The question here is at which pressure the mean nearest-neighbour distance of Ba3P (P6_3/mcm) comes to 3.118 Å, to within 0.010 Å. Calculations with r2SCAN in the unnamed code are used to find it. We are restricted here to a fixed set of settings, namely 0, 2, 4 and 6 GPa.

At 0 GPa, the first calculation yields 3.141 Å. We know that pressure usually brings the atoms closer together. With the current value too high, this points to 4 GPa as the next setting, and the run there gives 3.054 Å. Since the target falls between the values at 0 GPa and 4 GPa, the next run is at 2 GPa, between these two settings. We obtain 3.085 Å. Since the neighbouring settings 0 GPa and 2 GPa give results on either side of the target of 3.118 Å, and both fall outside the tolerance, the search cannot succeed with the settings available. The nearer result belongs to 0 GPa, at 3.141 Å. Linear interpolation between the two suggests a setting of about 0.8 GPa.

Let us collect the runs from this section in one table, keeping the order in which they were done.

```
pressure (GPa)  mean nearest-neighbour distance (Å)
0                                             3.141
4                                             3.054
2                                             3.085
```